Finding the biaxial strain in the (0001) plane that gives HfFe2 (P6_3/mmc) a chosen density of states near the Fermi level

At which biaxial strain in the (0001) plane does the density of states near the Fermi level of HfFe2 (P6_3/mmc) come to 0.902 states/eV per atom, within 0.005 states/eV per atom? The following runs with PBEsol in VASP settle this. Only the settings -2, -1, 0, +1 and +2 % can be used for runs.

At 0 %, the first calculation gives 0.922 states/eV per atom.

This is above the target, and one run does not show which way to go, so a second run is made at -2 %. It gives 0.984 states/eV per atom.

Drawing a straight line through the last two results, we expect the target near +0.6 %. We run the closest available setting, +1 %, and get 0.902 states/eV per atom.

The run at +1 % gives 0.902 states/eV per atom and so meets the target of 0.902 states/eV per atom. In total we needed three runs.